Here the goal is a minimum direct gap of 1.613 eV for SnSiO4 (Pmn2_1), to within 0.010 eV, by adjusting the biaxial strain in the (001) plane. I did the calculations with PBE+D3 in VASP. The structures were relaxed beforehand with PBE, not with the method used for these values. My runs are limited to -1, -0.5, 0, +0.5 and +1 %, with nothing in between.

I started at -1 % and got 1.843 eV. With the first run placed at one end of the range of settings and its result too high, all remaining candidates lie on a single side. Among them, 0 % comes next, and it gives 1.727 eV.

Fitting a straight line to the last two points puts the target near +0.98 %, so I ran the closest available setting, +1 %, and got 1.611 eV. Since this is within the tolerance, I ended the search here.